The task here is to pick out, from 15 films with (100) faces, one with an ionisation energy of 4.8 eV to within 0.2 eV. The ionisation energy is calculated one crystal after another, using HSE06 in VASP 6.6.1. Structures: relaxed earlier with r2SCAN, then used as they were. The table lists the band gap of each candidate, known from previous calculations.

```
candidate         crystal structure    film  band gap (eV)
YScN2(100)                   P4/nmm   8.4 Å          0.775
Zn2AgBO4(100)                 I-42m  11.8 Å          2.132
YSc4N5(100)                    I4/m   3.6 Å          1.895
TiGeO4(100)                   I-4m2   5.6 Å          3.851
GaTlSe2(100)                 I4/mcm  15.9 Å          1.279
Al2Ga3Sb4As(100)               Imm2   8.6 Å          1.206
Al2InSbAs2(100)                Imm2   8.4 Å          1.529
Sc2O3(100)                     C2/m   5.6 Å          5.532
SnPb2Se3(100)                  Immm   4.3 Å          1.994
Sc2GeTe4(100)                 I-4m2   5.9 Å          1.424
Ga2AgAsSe2(100)               I-4m2   4.0 Å          0.953
ScTaO4(100)                   I-4m2   3.9 Å          5.809
GaIn3Te2Se2(100)                 C2   4.1 Å          2.078
B3P2N(100)                     Imm2   7.5 Å          1.833
Sr2ZrTiO6(100)                 I4/m   5.6 Å          5.057
```

The choice leans on earlier results for films with (100) faces, where a larger band gap has mostly meant a higher ionisation energy.

1. First candidate: YScN2(100). Its ionisation energy comes out at 3.2 eV.
2. Too low. Going to a larger band gap, I picked Zn2AgBO4(100) (2.132 eV), which gives 7.4 eV.
3. The last two results, joined by a straight line, point to a band gap of about 1.292 eV. Among the candidates left, GaTlSe2(100) is nearest, with 1.279 eV, and gives 6.3 eV.
4. That's too high, so next is a crystal with a smaller band gap: Ga2AgAsSe2(100), at 0.953 eV. It gives 4.9 eV.

That matches the target of 4.8 eV, and the search is done after four runs.